## Candidates among crystals that contain carbon for a specified elastic constant C44

This brief looks among 13 crystals that contain carbon for one with an elastic constant C44 of 137.52 GPa, with a tolerance of 4.00 GPa. Runs use PBEsol in the unnamed code, one candidate at a time.

Earlier calculations give the volume per atom of each candidate:

| candidate | structure | volume per atom (Å³) |
|---|---|---|
| Ta3NbC4 | I4/mmm | 10.96 |
| Ti2NbCN2 | I4/mmm | 9.93 |
| TiNbC2 | I4_1/amd | 10.48 |
| Ta2NbC3 | I4/mmm | 10.97 |
| TaVC | P3m1 | 12.17 |
| SnC | P6_3mc | 15.92 |
| TiNbC2 | P-3m1 | 11.08 |
| NbC | rock salt | 11.01 |
| Hf2Nb2C3 | I4/mmm | 13.07 |
| GaMo2C | R3m | 12.92 |
| Si4GeC5 | I-4m2 | 10.63 |
| Hf2TiCN2 | P-3m1 | 11.01 |
| Ti4CN2 | I4/mmm | 10.76 |

Among crystals that contain carbon, a larger volume per atom has mostly gone with a lower elastic constant C44 in earlier results. This guides which candidate I try next.

My first run is for TaVC. The elastic constant C44 is 98.41 GPa. Below the target, so the next candidate should have a smaller volume per atom. Ti4CN2, at 10.76 Å³, gives 136.86 GPa. This crystal fits the requirement. Search complete.